Our goal is a uniaxial stress of -2.329 GPa for Sc4In3N7 (C2/m), within 0.500 GPa, and the setting we can change is the strain along [010] under uniaxial stress. We find it by running SevenNet-l3i5 calculations in SevenNet. The settings available to us are limited to -2, -1, +1 and +2 %, so the search has to stay within these values.

The search starts at +1 %, where the result is 2.380 GPa. At this point the result is too high. Here a basic fact helps us: more stretching needs more tensile stress. Following it, we choose -2 % for the next run and obtain -5.555 GPa. The last two runs define a straight line, and that line reaches the target near -0.8 %. The closest setting on offer is -1 %. It gives -2.635 GPa. With -2.635 GPa at -1 %, we have met the target of -2.329 GPa. The search took three runs.

To keep track of the steps, all runs are collected here in the order they were carried out.

| strain (%) | uniaxial stress (GPa) |
|---|---|
| 1 | 2.380 |
| -2 | -5.555 |
| -1 | -2.635 |